**Search over strain along [100] under uniaxial stress for a target transverse strain of WMoN2 (Pmm2)**

The aim is to find the strain along [100] under uniaxial stress at which WMoN2 (Pmm2) has a transverse strain of −0.16 % to within 0.04 %. Each run is a vdW-DF-cx calculation in SIESTA. Only -1.5, -0.75, +0.75 and +1.5 % can be used as settings for the runs.

The search begins at −0.75 %, with a result of 0.18 %. The search moves to +0.75 %, because the value is too high and a crystal that is stretched in one direction usually shrinks across it. The result there is −0.17 %. This is within the tolerance, so the search ends after two runs.